At which pressure does the lattice parameter c of Bi2TeO2 (R3m) reach 23.574 Å, within 0.100 Å? Calculations with optB88-vdW in CP2K answer this. At settings other than 0, 2, 4, 6 and 8 GPa, no runs can be done.

A first calculation at 0 GPa returns 25.572 Å.

Next is 4 GPa, chosen because pressure usually shortens the lattice parameters and the value so far is too high. It gives 24.286 Å.

A straight line through the last two runs reaches the target at about 6.2 GPa. The nearest available setting, 6 GPa, gives 23.877 Å.

Following a straight line through the last two runs leads to about 7.5 GPa. At 8 GPa, nearest to that, the result is 23.533 Å.

This falls within the tolerance, so the search for 23.574 Å ends with four runs.

For reference, every run from the steps above is collected here, in order.

```
pressure (GPa)   c (Å)
0               25.572
4               24.286
6               23.877
8               23.533
```